# Finding the strain along [11-20] under uniaxial stress at which Hg6TeSeS4 (P3m1) reaches a set mean nearest-neighbour distance

Problem: at which strain along [11-20] under uniaxial stress does the mean nearest-neighbour distance of Hg6TeSeS4 (P3m1) reach 2.6194 Å, within 0.0004 Å? Calculations with PET-OMat-S in UPET answer this. Results can be obtained for -3, -2, -1 and 0 %, and for no other settings.

To begin, 0 % is tried, giving 2.6221 Å.

Known from physics: stretching a crystal usually moves its atoms apart. With the current value too high, the search moves to −2 % and obtains 2.6165 Å.

From the last two runs, a linear estimate gives about −1.0 %. Of the settings available, −1 % is nearest: 2.6194 Å.

Here the result meets the target of 2.6194 Å within the tolerance, and the search is finished.